Setting the minimum direct gap of TaNb2VO10 (Pm) through the strain along [010] under uniaxial stress

The strain along [010] under uniaxial stress is sought at which the minimum direct gap of TaNb2VO10 (Pm) reaches 1.697 eV, within 0.010 eV. This is answered by calculations with PBE in GPAW. Only the settings -2.4, -1.2, 0, +1.2 and +2.4 % are available for runs.

The search is started at −1.2 %. The result is 1.765 eV.

This result is too high. To find the direction, a second run is needed. At 0 %, it gives 1.699 eV.

The result is close enough to 1.697 eV, and the search is complete.